# On the pressure required for a given maximum zone-centre phonon frequency without LO shift of InBPN (P3m1)

The question considered here is which pressure gives InBPN (P3m1) a maximum zone-centre phonon frequency without LO shift of 982 cm⁻¹, to within 3 cm⁻¹. It is answered with PBE+D3 calculations carried out in CP2K. The set of settings at which calculations were possible is limited to 0, 4, 8 and 12 GPa.

At 0 GPa, the initial run yields 918 cm⁻¹. A value that is too low at an extreme setting leaves only one direction open. Accordingly, 8 GPa was examined next, and it gave 961 cm⁻¹. A linear estimate from the last two runs places the target near 11.9 GPa. The closest setting that can be used is 12 GPa, and there the value is 981 cm⁻¹. This value meets the target of 982 cm⁻¹ within the tolerance, so no further runs are required.